The task is to find, among 14 crystals that contain lanthanum, one with a formation energy of -2.194 eV/atom within 0.100 eV/atom. Candidates are calculated one after another using MACE-MPA-0 in MACE.

The following table gives the volume per atom for each candidate, as found in earlier calculations.

<table>
<tr><th>candidate</th><th>structure</th><th>volume per atom (Å³)</th></tr>
<tr><td>La2ZnSiO6</td><td>R-3</td><td>11.59</td></tr>
<tr><td>LaFePS</td><td>P4/nmm</td><td>17.94</td></tr>
<tr><td>LaSc2InO6</td><td>R3</td><td>14.59</td></tr>
<tr><td>Ca2LaRuO6</td><td>R-3</td><td>14.27</td></tr>
<tr><td>La4Te3O3</td><td>P2/m</td><td>25.68</td></tr>
<tr><td>SrLaInO4</td><td>I4mm</td><td>15.65</td></tr>
<tr><td>LaScTa2O8</td><td>P2</td><td>13.17</td></tr>
<tr><td>LaTaSi2O8</td><td>I-4m2</td><td>12.10</td></tr>
<tr><td>LaTaPb2O6</td><td>P4/mmm</td><td>16.29</td></tr>
<tr><td>LaAl2P</td><td>P6_222</td><td>21.76</td></tr>
<tr><td>LaScTe</td><td>P4/nmm</td><td>27.76</td></tr>
<tr><td>CsLaBi</td><td>I4/mmm</td><td>46.72</td></tr>
<tr><td>La2TiZnO6</td><td>R-3</td><td>12.60</td></tr>
<tr><td>La3Mg</td><td>Cu3Au type</td><td>34.01</td></tr>
</table>

Previous work on crystals that contain lanthanum shows that a larger volume per atom mostly comes with a higher formation energy, which gives us a sensible order in which to try the candidates.

1. The search begins with LaSc2InO6, for which the result is -3.045 eV/atom.
2. The result is below the target, so we move to a crystal with a larger volume per atom. We choose LaAl2P (21.76 Å³), which gives -0.444 eV/atom.
3. A straight line through the last two results puts the target at a volume per atom of about 16.94 Å³. Of the remaining candidates, LaTaPb2O6 comes nearest (16.29 Å³), and it gives -2.155 eV/atom.

This time the target is met: LaTaPb2O6 gives -2.155 eV/atom. In total, three runs were needed.